### Crystals that contain nitrogen: picking a crystal with the desired Young's modulus

There are 16 crystals that contain nitrogen to choose from, and the goal is a Young's modulus of 347.47 GPa within 10.00 GPa. Candidates are calculated in turn with PET-OMAD-S in UPET. For each candidate, the formation energy from earlier calculations is as follows.

| candidate | structure | formation energy (eV/atom) |
|---|---|---|
| ZrHf2N4 | R3m | -1.7473 |
| ZrTa2N3 | P-62m | -1.4360 |
| HfTi2CN2 | I4/mmm | -1.5991 |
| Pb2NCl | R-3m | -0.1124 |
| MgGeN2 | I-42d | -0.6863 |
| TiTa2Nb2N5 | I4/mmm | -1.3270 |
| Hf4CN2 | Cmme | -1.4454 |
| Zr2Hf3N5 | Immm | -1.9592 |
| Sc4SN3 | Pm-3m | -1.8415 |
| AlGa5In2As6N2 | Cm | -0.2481 |
| MgMoN2 | P-6m2 | -0.6098 |
| Si2GeSn3N8 | C2 | -0.2885 |
| YSc4N5 | C2/m | -2.0229 |
| ZrHfTiN3 | P-6m2 | -1.8677 |
| Sc4AlN5 | C2/m | -1.8964 |
| Sc6GaN7 | R-3m | -1.8199 |

In earlier results for crystals that contain nitrogen, the formation energy and the Young's modulus mostly move in opposite directions. A higher formation energy therefore points to a lower Young's modulus, and that guides the choice.

The first candidate is ZrHf2N4, with a Young's modulus of 307.31 GPa.

The last result lies below the target. Going to a lower formation energy, the choice is YSc4N5 with -2.0229 eV/atom, giving 353.73 GPa.

That is within the tolerance, so this crystal is the one being looked for.